Goal of this workflow: among 12 crystals of three elements, find one whose elastic constant C12 is within 6.00 GPa of 39.09 GPa. The candidates are calculated one at a time in UPET at the PET-OMat-S level.

The table below lists the mean nearest-neighbour distance of each candidate, taken from earlier calculations.

```
candidate,structure,mean nearest-neighbour distance (Å)
GaAuBi2,P3m1,2.795
La3In4Cl,I4/mcm,3.042
TiTaCo6,P-6m2,2.494
ScTi2N,P6_3/mmc,2.344
ZnPtP2,R3m,2.318
TaRu2W,Heusler,2.724
CuAgSb2,P-3m1,2.748
Li2AgSn,Heusler,2.825
YAl3Ag2,P6/mmm,2.734
AlFe3B,Pm-3m,2.060
ScTaC2,R-3m,2.253
Na6GeTe,P-6m2,2.992
```

Earlier results for crystals of three elements show that those with a larger mean nearest-neighbour distance mostly have a lower elastic constant C12. This guides which candidate to try next.

To begin, we calculate TiTaCo6 and obtain 164.82 GPa. We need to come down, so we try Na6GeTe, whose mean nearest-neighbour distance of 2.992 Å is larger. The calculation gives 18.62 GPa. From the last two results, a linear estimate gives a mean nearest-neighbour distance of about 2.922 Å. Li2AgSn, at 2.825 Å, is the closest remaining candidate, and the calculation gives 38.39 GPa. The result lies within the tolerance, which makes this crystal the answer.